# Finding a target minimum direct gap among crystals of three elements

I looked among 8 crystals of three elements for a minimum direct gap of 0.21 eV, within 0.04 eV. The minimum direct gap was calculated for one candidate after another, with PBEsol+SOC in GPAW 26.7.0. I had relaxed the crystal structures with PBEsol before these calculations. The known mean atomic mass of the candidates is as follows.

| candidate | mean atomic mass (u) |
|---|---|
| K2PdC2 (P-3m1) | 42 |
| InBN2 (P3m1) | 38 |
| ScNiSb (half-Heusler) | 75 |
| KSnAs (P6_3mc) | 78 |
| KSnP (P6_3mc) | 63 |
| KSnSb (P6_3mc) | 93 |
| Al2GaP3 (Imm2) | 36 |
| ZnCd3S4 (P-43m) | 66 |

For crystals of three elements, earlier results indicate that a higher mean atomic mass mostly goes with a smaller value of minimum direct gap, and I chose the candidates with this in mind.

The first candidate is ZnCd3S4, and its minimum direct gap comes out as 1.17 eV.

The result lies above the target, so the next candidate was KSnSb, with a higher mean atomic mass of 93 u. Its result is 0.21 eV.

This crystal is the one I was looking for.